### A scan over the biaxial strain in the (010) plane to reach a wanted band gap for Zn4TeSeS2 (Pmm2)

We want to find the biaxial strain in the (010) plane that brings the band gap of Zn4TeSeS2 (Pmm2) to 1.168 eV, give or take 0.006 eV, using PBE in GPAW. Before these calculations, all structures had been relaxed with PBEsol. Runs can be done at -3, -2, -1 and 0 %, but not at any setting in between or beyond.

At 0 %, the first result is 1.224 eV. Starting at one end of the range gave a value above what we want. From here the search can only go one way, so we try -1 %. The result is 1.203 eV. Drawing a straight line through the last two points puts the target near -2.7 %, so we run at -3 %, the closest setting available, and get 1.108 eV. From a straight line through the two latest results, the target should be reached at about -1.7 %. Running at -2 %, the nearest option, gives 1.165 eV. This result is close enough, so no further runs are needed.

The runs discussed so far are summarised below in the order they were done.

| strain (%) | band gap (eV) |
|---|---|
| 0 | 1.224 |
| -1 | 1.203 |
| -3 | 1.108 |
| -2 | 1.165 |